Finding the right volume per atom among crystals of space group P4mm

Here the search runs over 10 crystals of space group P4mm: the aim is a volume per atom of 9.30 Å³, within 0.07 Å³, and each candidate is calculated on its own with rigid-ion Morse in LAMMPS. The mean atomic mass of each candidate is already known, and is listed below.

| candidate | mean atomic mass (u) |
|---|---|
| SrCaZrSnO6 | 43.36 |
| MgZnO2 | 30.42 |
| SrCaTiSnO6 | 39.03 |
| Ba2SrTi3O9 | 43.32 |
| CaSnO3 | 41.36 |
| Ca2ZrTiO6 | 31.52 |
| Sr2ZrSnO6 | 48.12 |
| SrTiO3 | 36.70 |
| BaCaSn2O6 | 51.08 |
| Ba2ZrTiO6 | 50.97 |

Earlier results for crystals of space group P4mm show that those with a higher mean atomic mass mostly have a larger volume per atom as well, which helps to guide the choice.

First up is Ca2ZrTiO6: its volume per atom comes out at 12.75 Å³.

Since the value is above the target, a crystal with a lower mean atomic mass comes next. MgZnO2, whose mean atomic mass is 30.42 u, yields 9.29 Å³.

This is the crystal being sought, so the search ends here.